Calculations with PBEsol in VASP are made one candidate at a time, to find which of 11 crystals that contain molybdenum has a transverse speed of sound of 1.8 km/s, within 0.1 km/s. Each candidate's volume per atom has been calculated before, and the values are listed below.

```
candidate     structure  volume per atom (Å³)
Ta2WMoN4           Pmm2                10.329
NbMo2CN2          P-6m2                10.219
WMoPb2O8            I-4                14.756
PtRhMo2            Pmm2                14.635
CsMo2BiO8         P-3m1                21.785
WMoO6            P4/mmm                13.712
CoMoSi     half-Heusler                13.791
PdMoSi2          P4/mmm                13.744
TiMoN2             Pmm2                 9.610
TiMoP2             Imm2                14.361
Li2MoO4          spinel                10.567
```

Among crystals that contain molybdenum, a larger volume per atom has mostly gone together with a lower transverse speed of sound in earlier results, and that pattern guides the search. A calculation for TiMoP2 opens the search and yields 4.3 km/s. Above the target, then. Next in line is CsMo2BiO8, chosen for its larger volume per atom of 21.785 Å³, and it gives 1.5 km/s. To bring the value up, a crystal with a smaller volume per atom is chosen: WMoPb2O8, at 14.756 Å³. It gives 1.8 km/s. This is the crystal the search was looking for, found after three runs.